We ask at which biaxial strain in the (001) plane the density of BAs (zinc blende) reaches 5.08 g/cm³, within 0.01 g/cm³, and answer this with calculations using PBEsol in Quantum ESPRESSO. Runs are available at 0, +0.75, +1.5 and +2.25 % and at no other settings.

We begin at 0 % and obtain 5.25 g/cm³. The search now has a value that is too high. Because stretching a crystal usually lowers its density, it turns to +0.75 %, and this run produces 5.19 g/cm³.

Drawing a straight line through the two latest results puts the target near +2.13 %. At +2.25 %, the closest setting on offer, the result is 5.08 g/cm³. The value now falls within the tolerance, which ends the search after three runs.